Target formation energy search in crystals that contain zirconium

Which of 15 crystals that contain zirconium has a formation energy of -1.65 eV/atom, within 0.10 eV/atom? The formation energy is calculated with PBEsol in VASP, one candidate at a time. Earlier calculations give the mean nearest-neighbour distance of each candidate:

| candidate | mean nearest-neighbour distance (Å) |
|---|---|
| Zr5ZnPb3 (P6_3/mcm) | 2.8561 |
| ZrTi2WC4 (I-4m2) | 2.1749 |
| Zr4BN3 (Pm-3m) | 2.3103 |
| ZrTiCu (I4mm) | 2.7011 |
| ZrFe2 (cubic Laves) | 2.5872 |
| Ba2Sc4ZrNbO12 (Pm) | 2.1304 |
| La4ZrSi2O12 (R-3) | 1.9583 |
| Zr3HfS8 (P-4m2) | 2.5308 |
| Zr3HfSi4S4 (I4mm) | 2.5837 |
| ZrMoO5 (Pmn2_1) | 1.8817 |
| ZrW3Si4 (Pmm2) | 2.5446 |
| Ba2SrZr3O9 (Pmm2) | 2.2283 |
| ZrNb2Pb3O9 (P4/mmm) | 2.1922 |
| Sr2ZrTiSe6 (P4/mmm) | 2.6991 |
| Zr3HfSe8 (P1) | 2.6498 |

Earlier results for crystals that contain zirconium show that those with a larger mean nearest-neighbour distance mostly have a higher formation energy. This guides the choice. First up: Ba2SrZr3O9, with a formation energy of -3.40 eV/atom. Below target, so the search moves to a larger mean nearest-neighbour distance: Sr2ZrTiSe6 at 2.6991 Å gives -1.36 eV/atom. Drawing a straight line through the last two points suggests a mean nearest-neighbour distance of roughly 2.6322 Å, so Zr3HfSe8 (2.6498 Å) is next. It gives -1.26 eV/atom. This time the rule fails: Zr3HfSe8 moves away from the target, so more than mean nearest-neighbour distance is at play. The search proceeds. With the value too high, ZrW3Si4 is tried next for its smaller mean nearest-neighbour distance of 2.5446 Å. Result: -0.19 eV/atom. Against expectation, ZrW3Si4 lands further from the target. Clearly mean nearest-neighbour distance alone does not decide, and the search continues. With the value too high, Zr4BN3 is tried next for its smaller mean nearest-neighbour distance of 2.3103 Å. Result: -1.66 eV/atom. This crystal is the one sought, matching -1.65 eV/atom. The search ends after five runs.